Target: a change in volume per atom of -2.04 %, within 0.30 %, among 14 sulfur-doped crystals. Candidates are calculated one at a time with PBE in CP2K 2026.2. Earlier calculations give the following values of distance to the site's neighbours for the candidates.

<table>
<tr><th>candidate</th><th>crystal structure</th><th>defect</th><th>mean distance to neighbours (Å)</th></tr>
<tr><td>RbSn2AsBr2</td><td>P-6m2</td><td>S-doped, cell of 24 atoms</td><td>3.249</td></tr>
<tr><td>In3AsPN</td><td>P3m1</td><td>S-doped, cell of 24 atoms</td><td>2.743</td></tr>
<tr><td>In6AsP5</td><td>Cm</td><td>S-doped, cell of 24 atoms</td><td>2.688</td></tr>
<tr><td>Sn4As3P</td><td>Pm-3m</td><td>S-doped, cell of 32 atoms</td><td>2.971</td></tr>
<tr><td>AlIn2AsP2</td><td>I-4m2</td><td>S-doped, cell of 30 atoms</td><td>2.648</td></tr>
<tr><td>Ta2NbN3</td><td>P-6m2</td><td>S-doped, cell of 24 atoms</td><td>2.350</td></tr>
<tr><td>Cs3Y3N2</td><td>P-62m</td><td>S-doped, cell of 24 atoms</td><td>2.787</td></tr>
<tr><td>La4BiSb3</td><td>Pm-3m</td><td>S-doped, cell of 32 atoms</td><td>3.157</td></tr>
<tr><td>Hf5Al2C3</td><td>R-3m</td><td>S-doped, cell of 30 atoms</td><td>2.427</td></tr>
<tr><td>Al2SbAs</td><td>P-4m2</td><td>S-doped, cell of 32 atoms</td><td>2.522</td></tr>
<tr><td>Ge2SnTe2Se</td><td>P3m1</td><td>S-doped, cell of 24 atoms</td><td>2.539</td></tr>
<tr><td>SrHfSb2Te2</td><td>Pmm2</td><td>S-doped, −0.75% biaxial strain in the (100) plane, cell of 24 atoms</td><td>3.423</td></tr>
<tr><td>Ga3AsP2</td><td>P3m1</td><td>S-doped, cell of 24 atoms</td><td>2.515</td></tr>
<tr><td>ScInN2</td><td>P2/m</td><td>S-doped, cell of 24 atoms</td><td>2.500</td></tr>
</table>

Earlier results for sulfur-doped crystals show that those with a larger distance to the site's neighbours mostly have a smaller change in volume per atom. This guides the choice of candidates.

The search begins with S-doped Ta2NbN3, which gives 3.60 %. Too high. Next is S-doped La4BiSb3, with the larger distance to the site's neighbours of 3.157 Å, giving -2.16 %. This crystal is the one sought. Search complete.